We seek the thickness of a film with (11-20) faces for which the ionisation energy of InAlSb2 (R3m) equals 5.161 eV within 0.010 eV. The calculations are done with LDA using Quantum ESPRESSO. Before these calculations, all structures had been relaxed with PBEsol. Runs were possible only at the settings 4.5, 6.7, 9 and 11.2 Å.

We begin at 11.2 Å. The result is 4.900 eV. Since the first setting lies at one end of the range, a result that is too low leaves only one side open. The search moves to 6.7 Å. This run gives 4.966 eV.

The target has not yet been reached in this direction. We go on to 4.5 Å. The result is 5.159 eV. The tolerance is met, and the search stops after three runs.

For reference, every run from this screening is given below. The rows follow the order of execution.

| thickness (Å) | ionisation energy (eV) |
|---|---|
| 11.2 | 4.900 |
| 6.7 | 4.966 |
| 4.5 | 5.159 |